TaB2 (P6/mmm): pressure required for a target Drude plasma energy

Runs with PBE in VASP 6.6.1 are used to locate the pressure at which the Drude plasma energy of TaB2 (P6/mmm) equals 9.079 eV, within 0.008 eV. The calculations can be done at 0, 2, 4 and 6 GPa and at no other settings.

First run at 0 GPa: 9.025 eV. The starting setting was the end of the available range, and its value was too low. The search can move in one direction only. Next: 4 GPa, giving 9.123 eV. A linear estimate gives about 2.2 GPa. Run at 2 GPa, nearest possible: 9.081 eV. The target was 9.079 eV, and this result is within tolerance. Done.